### Reaching a target lattice parameter c in LiTa2AgS6 (Cmmm) by adjusting the pressure

The question is at which pressure the lattice parameter c of LiTa2AgS6 (Cmmm) reaches 4.6642 Å, within 0.0030 Å. Calculations with PET-OMAD-S in UPET are used to answer it. No settings other than 0, 1.5, 3, 4.5 and 6 GPa can be run.

A first run at 0 GPa gives 4.7207 Å. So far the value is too high. The relevant fact is that pressure usually shortens the lattice parameters. Accordingly, 3 GPa is tried next. Its result is 4.6915 Å.

Fitting a straight line through the last two runs suggests about 5.8 GPa. At 6 GPa, the nearest available setting, the value is 4.6659 Å. This meets the target of 4.6642 Å within the tolerance. Three runs were needed in total.